### Tuning the volume per atom of ZnCdSn2O6 (R3) through the share of Sn replaced by Ge

At which share of Sn replaced by Ge does ZnCdSn2O6 (R3) attain a volume per atom of 12.47 Å³ within 0.08 Å³? I address this question with PBE in CP2K. The settings available to me were 0, 25, 50 and 100 %, and I have no results in between.

I start at 100 % and obtain 11.32 Å³.

My first result, obtained at one limit of the settings, was below the target. With only one direction left to explore, I ran 50 % next and obtained 12.06 Å³.

Following a straight line through the last two runs, the target should lie near 22 %. The nearest available setting, 25 %, gives 12.52 Å³.

I reach the target at 25 % with 12.52 Å³, after three runs in total.

Below, the runs appear in the order of their execution.

```
share replaced (%)  volume per atom (Å³)
100                                11.32
50                                 12.06
25                                 12.52
```